Which of 8 crystals that contain zirconium has a minimum direct gap of 2.14 eV, within 0.09 eV? I calculate the minimum direct gap with r2SCAN in VASP, one candidate at a time. The formation energy of each candidate is known from earlier calculations and is listed below.

```json
[
  {"candidate": "NaLaZr2O6", "structure": "Imm2", "formation energy (eV/atom)": -3.5142},
  {"candidate": "SrCaZr2O6", "structure": "Fm-3m", "formation energy (eV/atom)": -3.5239},
  {"candidate": "ZrTiGe2O6", "structure": "P4mm", "formation energy (eV/atom)": -2.3839},
  {"candidate": "NaLaZr2O6", "structure": "Amm2", "formation energy (eV/atom)": -3.4880},
  {"candidate": "ZrHfSn2O8", "structure": "P2", "formation energy (eV/atom)": -2.8419},
  {"candidate": "ZrInAu", "structure": "half-Heusler", "formation energy (eV/atom)": -0.6235},
  {"candidate": "ZrHf2GeO8", "structure": "P-42m", "formation energy (eV/atom)": -3.3770},
  {"candidate": "ZrO2", "structure": "P4_2/mnm", "formation energy (eV/atom)": -3.7410}
]
```

The choice follows what earlier results show for crystals that contain zirconium, namely that the minimum direct gap tends to fall as the formation energy rises.

The first candidate is NaLaZr2O6 (Imm2), with a minimum direct gap of 4.35 eV.

Above the target. A crystal with a higher formation energy comes next, ZrTiGe2O6 with −2.3839 eV/atom, giving 2.82 eV.

The result is above the target. Next is ZrInAu, with a higher formation energy of −0.6235 eV/atom, which gives 0.76 eV.

I did not find a suitable crystal. Based on the results and the guiding rule, the target of 2.14 eV calls for a formation energy between −2.3839 eV/atom and −0.6235 eV/atom, and the candidates not yet computed all lie outside that range. Over three runs, the closest result was for ZrTiGe2O6, with 2.82 eV.